Which of 11 crystals that contain sodium has a band gap of 1.3 eV, to within 0.2 eV? The band gap is obtained candidate by candidate from PBE calculations in SIESTA 5.4.2. Earlier calculations give the mean nearest-neighbour distance of each candidate, as listed in the following table.

```
candidate,structure,mean nearest-neighbour distance (Å)
Na4PtRuSb4,C2/m,2.87
NaYSe2,R-3m,2.93
Na2WO4,spinel,1.99
NaHgP,P4/nmm,2.81
NaLuO2,I4_1/amd,2.26
NaNO3,R-3c,1.51
NaLiH2,P4/mmm,2.25
NaLiTa2O6,Fm-3m,2.15
NaLi2AgSe2,P-4m2,2.77
NaAsF6,R-3,1.87
NaLiSiH6,F-43m,1.76
```

Earlier results for crystals that contain sodium show that those with a larger mean nearest-neighbour distance mostly have a smaller band gap. This trend guides the choice of candidates.

1. The initial calculation, for NaAsF6, yields 4.4 eV.
2. Since the result is too high, NaLi2AgSe2 is chosen next for its larger mean nearest-neighbour distance (2.77 Å). Its calculation yields 1.3 eV.

This crystal is therefore the one sought, and the search ends.